## Target change in volume per atom among phosphorus-doped crystals that contain germanium

Among 8 phosphorus-doped crystals that contain germanium, one with a change in volume per atom of -0.89 % (tolerance 0.04 %) is sought. Each candidate is calculated in turn with LDA in GPAW.

The table lists the distance to the site's neighbours of every candidate, as known from earlier calculations.

| candidate | crystal structure | defect | mean distance to neighbours (Å) |
|---|---|---|---|
| Si3Ge2C | I-4m2 | P-doped, cell of 30 atoms | 2.4135 |
| SiGe3 | C2/m | P-doped, +1% biaxial strain in the (11-20) plane, cell of 32 atoms | 2.4262 |
| Si2GeSn | P-4m2 | P-doped, +2.4% biaxial strain in the (001) plane, cell of 32 atoms | 2.3734 |
| GeC7 | P-43m | P-doped, cell of 64 atoms | 1.7164 |
| Si9Ge | R3m | P-doped, cell of 40 atoms | 2.3341 |
| Ti4GeC3 | P-43m | P-doped, cell of 32 atoms | 2.3303 |
| Si7Ge | R3m | P-doped, cell of 32 atoms | 2.3314 |
| Ge7Sn | P3m1 | P-doped, cell of 32 atoms | 2.4333 |

Guide: for phosphorus-doped crystals that contain germanium, earlier results show a larger change in volume per atom mostly where the distance to the site's neighbours is larger.

The first candidate is P-doped Si7Ge, with a change in volume per atom of -1.12 %.

Below the target, so a larger distance to the site's neighbours is needed: P-doped Si2GeSn, at 2.3734 Å, gives -1.01 %.

The result is too low. P-doped Si3Ge2C, with the larger distance to the site's neighbours of 2.4135 Å, follows and gives 3.40 %.

No remaining candidate lies in the required distance to the site's neighbours window of 2.3734 Å to 2.4135 Å, which follows from the results and the rule that guided the search. The search therefore stops here, after three runs. Closest was P-doped Si2GeSn, at -1.01 %.